## Tuning the maximum zone-centre phonon frequency without LO shift of InAs (zinc blende) by biaxial strain in the (001) plane

A series of PBEsol calculations in GPAW 26.7.0 was undertaken to establish the biaxial strain in the (001) plane at which the maximum zone-centre phonon frequency without LO shift of InAs (zinc blende) lies within 1 cm⁻¹ of 227 cm⁻¹. It should be noted that results can be obtained only at -4.5, -3, -1.5 and 0 %.

The initial run was made at 0 % and produced 210 cm⁻¹. The starting setting was the most extreme one available. Its value fell short of the target. Settings on the far side do not exist, so the search moved the other way. With -3 %, the value is 221 cm⁻¹. A straight line through the last two runs reaches the target at about -4.6 %. The nearest available setting is -4.5 %, which gave 227 cm⁻¹. The search is therefore complete, having required three runs in total.